### Picking a crystal from crystals of four elements by its longitudinal speed of sound

Which of 13 crystals of four elements has a longitudinal speed of sound of 6.555 km/s, within 0.200 km/s? We calculate the longitudinal speed of sound one candidate at a time with r2SCAN in the unnamed code. The candidates and their mean nearest-neighbour distance, as found in earlier calculations, are these:

| candidate | mean nearest-neighbour distance (Å) |
|---|---|
| La2MnZnO6 (R-3) | 2.018 |
| Na2TaNbO6 (P4/mmm) | 2.135 |
| Ta2NbCN2 (Amm2) | 2.099 |
| ScIn2Cu3O6 (C2/m) | 1.910 |
| Zn3SiGe2P6 (C2) | 2.311 |
| BaCaW2O8 (I-4) | 1.922 |
| In2Cu2Te3S (C2) | 2.469 |
| CsRbSnCl6 (F-43m) | 2.720 |
| GaIn5SbAs5 (P3m1) | 2.619 |
| ZnAg2SnS4 (I-4) | 2.402 |
| ScAl2GaN4 (P4/mmm) | 2.036 |
| Ga2InAs2P (P3m1) | 2.464 |
| ZnCd3Te2Se2 (P3m1) | 2.650 |

Earlier results for crystals of four elements show that those with a larger mean nearest-neighbour distance mostly have a lower longitudinal speed of sound. We use this to guide the choice.

1. The calculation for ZnAg2SnS4, our first candidate, gives a longitudinal speed of sound of 4.206 km/s.
2. The result is below the target, which points to a crystal with a smaller mean nearest-neighbour distance. For Ta2NbCN2, with a mean nearest-neighbour distance of 2.099 Å, the value obtained is 6.782 km/s.
3. A straight line through the last two results puts the target at a mean nearest-neighbour distance of about 2.126 Å. Of the remaining candidates, Na2TaNbO6 comes closest, with 2.135 Å, and gives 8.027 km/s.
4. This step, to Na2TaNbO6, went against the expected trend and away from the target. So the mean nearest-neighbour distance is only part of the picture, and the search continues. Since the value is too high, Zn3SiGe2P6 follows. Its mean nearest-neighbour distance of 2.311 Å is larger. The calculation gives 6.433 km/s.

This crystal meets the target, and the search ends after four runs.